This entry documents a search for the pressure at which MgHgS2 (P-4m2) attains a volume per atom of 23.17 Å³ (tolerance 0.07 Å³), using PBEsol in VASP. Results exist for the settings 0, 1, 2 and 4 GPa only. Intermediate settings were not computed.

At 0 GPa, the initial calculation yields 23.91 Å³.

As pressure lowers the volume per atom, and the value obtained so far was too high, the search continued with 2 GPa. The result was 23.16 Å³.

As the result falls within the tolerance, the search is complete.